Finding the biaxial strain in the (001) plane that gives a target maximum zone-centre phonon frequency without LO shift for Al2InAs2P (I-4m2)

Target: maximum zone-centre phonon frequency without LO shift of Al2InAs2P (I-4m2) equal to 398.5 cm⁻¹ within 1.0 cm⁻¹, varying biaxial strain in the (001) plane. Method PBEsol, code VASP 6.6.1. The setting can only take the values -0.75, 0, +0.75 and +1.5 %.

First run, at 0 %: 396.4 cm⁻¹.

Below the target, and one run cannot tell which way to move. At +0.75 %: 391.2 cm⁻¹.

That step went the wrong way, so next is -0.75 %, on the other side: 401.6 cm⁻¹.

The search ends without a setting inside the tolerance. 398.5 cm⁻¹ lies between the results of the neighbouring settings -0.75 % and 0 %. Of the two, 0 % is closer, with 396.4 cm⁻¹. Drawing a straight line between both results gives about -0.30 % at the target.